**Finding the strain along [110] under uniaxial stress at which Ba4ScTa2SbO12 (P4/mmm) reaches a chosen volume per atom**

Using SevenNet 0.13.0 and SevenNet-0, we search for the strain along [110] under uniaxial stress at which Ba4ScTa2SbO12 (P4/mmm) reaches a volume per atom of 15.076 Å³ within 0.010 Å³. Calculations are available only at the following settings: -2, -1, 0, +1 and +2 %.

We begin at 0 % and obtain 15.001 Å³.

So far the result is too low. We know that stretching a crystal usually gives it more volume. Following that, the next run uses +1 % and yields 15.076 Å³. Here the result meets the target within the tolerance, and the search is complete after two runs.